At what pressure does the density of BeS (zinc blende) reach 2.54 g/cm³, within 0.01 g/cm³? We answer this with calculations using PBEsol in VASP. Only the following settings are available for runs: 0, 3, 6, 9 and 12 GPa.

At 0 GPa, the starting point, the result is 2.40 g/cm³.

Our current result is too low. We know that pressure raises the density, and this tells us to move to 6 GPa. There the value is 2.54 g/cm³.

Since this is within the tolerance, the search is finished after two runs.